Among 14 crystals of space group P3m1, a minimum direct gap of 1.8 eV (tolerance 0.1 eV) is sought. Each candidate is calculated in turn with LAK using VASP. Structure relaxation was done separately, with r2SCAN, before these calculations.

The following table gives the known mean atomic mass of every candidate.

<table>
<tr><th>candidate</th><th>mean atomic mass (u)</th></tr>
<tr><td>Mg3Zn3SeS5</td><td>42.4</td></tr>
<tr><td>ZnCdO2</td><td>52.4</td></tr>
<tr><td>AlGaIn2N4</td><td>47.8</td></tr>
<tr><td>HfSi3C4</td><td>38.8</td></tr>
<tr><td>AlInSbP</td><td>73.6</td></tr>
<tr><td>Al5InSb6</td><td>81.7</td></tr>
<tr><td>GaIn3P4</td><td>67.3</td></tr>
<tr><td>Si7Ge9</td><td>53.1</td></tr>
<tr><td>MgSn2O3</td><td>51.6</td></tr>
<tr><td>ZnHgSe2</td><td>106.0</td></tr>
<tr><td>MgCd7Se8</td><td>90.2</td></tr>
<tr><td>ZnHgSeS</td><td>94.3</td></tr>
<tr><td>Sc2AlGaN4</td><td>30.3</td></tr>
<tr><td>GaInAs2</td><td>83.6</td></tr>
</table>

Earlier results for crystals of space group P3m1 show that those with a higher mean atomic mass mostly have a smaller minimum direct gap. This guides the choice. The search starts with Mg3Zn3SeS5, which gives 2.8 eV. This is too high, so the next candidate has a higher mean atomic mass: GaIn3P4, with 67.3 u. It gives 1.2 eV. From the last two points, a linear estimate points to a mean atomic mass of roughly 58.0 u. Si7Ge9, with 53.1 u, is the nearest candidate left. Its result is 1.1 eV. The result for Si7Ge9 lies further from the target, although the mean atomic mass suggested otherwise. The search continues with this in mind. Since the value is below the target, a candidate with a lower mean atomic mass follows: MgSn2O3, at 51.6 u. Result: 1.8 eV. With 1.8 eV, MgSn2O3 meets the target after four runs.